For ThAu2 (P6/mmm), which share of Au replaced by Co brings the density of states near the Fermi level to 1.3 states/eV per atom? We accept a result within 0.1 states/eV per atom. Calculations are done with r2SCAN, using the unnamed plane-wave code. The setting is limited to a fixed set. It can take 0, 25, 50, 75 and 100 %, and nothing in between.

Starting at 0 % gives 0.6 states/eV per atom. As the first run was made at an end of the range and fell short, there is just one direction left to explore. Trying 25 % gives 0.8 states/eV per atom. Not far enough yet. The next run goes on to 50 %. It gives 0.9 states/eV per atom. Right direction, too short a step. Next run: 75 %. Result: 1.0 states/eV per atom. The value moved the right way. It is still short of the target. At 100 %, further on, it is 1.3 states/eV per atom. The tolerance is met, and no further run is needed.